Search among point defects in crystals that contain oxygen for a given change in volume per atom

Among 8 point defects in crystals that contain oxygen, one with a change in volume per atom of 4.3 %, within 0.2 %, is sought. Each candidate gets its own PBEsol calculation in the unnamed plane-wave code. Known distance to the site's neighbours of the candidates, taken from earlier calculations:

\begin{tabular}{lrrr}
\hline
candidate & crystal structure & defect & mean distance to neighbours (Å) \\
\hline
Zr2HfGeO8 & Pm & Ga-doped, cell of 24 atoms & 1.9337 \\
FeCO3 & R-3c & 16.7\% N & 1.3028 \\
InCuO2 & R-3m & S-doped, cell of 28 atoms & 2.0125 \\
LuTa2InO8 & P2 & Sc-doped, cell of 48 atoms & 2.1274 \\
HfO2 & P4\_2/nmc & 6.25\% V & 1.8312 \\
Ca2Nb2O7 & Fd-3m & Na-doped, cell of 44 atoms & 2.3606 \\
PbO2 & Pa-3 & Sb-doped, cell of 24 atoms & 2.0347 \\
La2O3 & C2/m & 16.7\% Ba, −4.5\% biaxial strain in the (11-20) plane & 2.6776 \\
\hline
\end{tabular}

In point defects in crystals that contain oxygen, distance to the site's neighbours is a useful guide, since earlier results mostly pair a larger distance to the site's neighbours with a larger change in volume per atom.

A first calculation for Sb-doped PbO2 gives -1.0 %.

To raise the result, the next crystal has a larger distance to the site's neighbours: Na-doped Ca2Nb2O7, at 2.3606 Å. Its calculation gives 0.1 %.

That is below the target, so the next candidate should have a larger distance to the site's neighbours: La2O3 with 16.7% Ba, whose distance to the site's neighbours is 2.6776 Å. It gives 4.3 %.

The search ends here, with this crystal as the answer.